This section identifies which of 15 crystals that contain zinc has an effective electron mass of 0.770 mₑ, within 0.010 mₑ. The effective electron mass is calculated for one candidate at a time with HSE06 in VASP. From earlier calculations, the candidates have the following values of band gap.

| candidate | structure | band gap (eV) |
|---|---|---|
| Zn2GaCuS4 | I-42m | 2.608 |
| ZnAlCdAgS4 | I-4 | 2.745 |
| ZnSnAsP | P-4 | 1.165 |
| ZnSnAsP | I2_12_12_1 | 1.179 |
| MgZn3C4N8 | C2 | 4.905 |
| ZnTe | P6_422 | 1.292 |
| ZnCd3Te2SeS | Pm | 0.823 |
| ZnIn2Se3S | Cm | 1.919 |
| ZnSiAsP | P-4 | 1.899 |
| ZnBeS2 | I-42d | 4.153 |
| ZnSiSbP | I2_12_12_1 | 1.110 |
| ZnO | rock salt | 2.669 |
| MgZn2CdS4 | I-42m | 3.192 |
| Zn2AlAgS4 | I-42m | 3.058 |
| ZnSnAs2 | I-42d | 0.703 |

For crystals that contain zinc, previous results show a larger effective electron mass in most cases where the band gap is larger. This relation directs the search.

The initial calculation, for ZnSiAsP, yields 0.380 mₑ. This is too low, so a crystal with a larger band gap is taken next: MgZn3C4N8, whose band gap is 4.905 eV. It gives 0.775 mₑ. This crystal is therefore the one sought, and the search ends.